Search among crystals of space group R3m that contain selenium for a given longitudinal speed of sound

Question: which of 12 crystals of space group R3m that contain selenium has a longitudinal speed of sound of 3.527 km/s, within 0.080 km/s? The longitudinal speed of sound is calculated with PET-OMat-S in UPET, one candidate at a time.

The mean atomic mass of each candidate is already known:

| candidate | mean atomic mass (u) |
|---|---|
| GeSnTeSe | 99.48 |
| V4SeS7 | 42.26 |
| LiCrSeS | 42.49 |
| Na3SbSe3S | 57.46 |
| Mg5Se4S | 46.95 |
| AlHgSbSe | 107.08 |
| Zn2Hg6Te6SeS | 138.18 |
| TaCu3SeS3 | 68.34 |
| NaCrSeS | 46.50 |
| Cu3AsSe3S | 66.82 |
| KCrSeS | 50.53 |
| GeSe | 75.80 |

For crystals of space group R3m that contain selenium, earlier results indicate that the longitudinal speed of sound is mostly lower when the mean atomic mass is higher. This is used to select candidates.

Zn2Hg6Te6SeS is taken first. Result: 2.829 km/s. The result is too low. AlHgSbSe, with a lower mean atomic mass of 107.08 u, follows and gives 3.436 km/s. A straight line through the previous two results gives a mean atomic mass of about 102.42 u for the target. Next is GeSnTeSe (99.48 u), the nearest remaining, with 2.986 km/s. The rule fails for GeSnTeSe, whose result is further from the target. The mean atomic mass is not all that counts. Since the result falls short of the target, the search turns to TaCu3SeS3, whose mean atomic mass is lower, at 68.34 u. Its result is 3.619 km/s. The straight line through the two latest results reaches the target near a mean atomic mass of 72.87 u. The nearest candidate left is GeSe, at 75.80 u, which gives 3.482 km/s. The target of 3.527 km/s is met by GeSe, at 3.482 km/s. Total: five runs.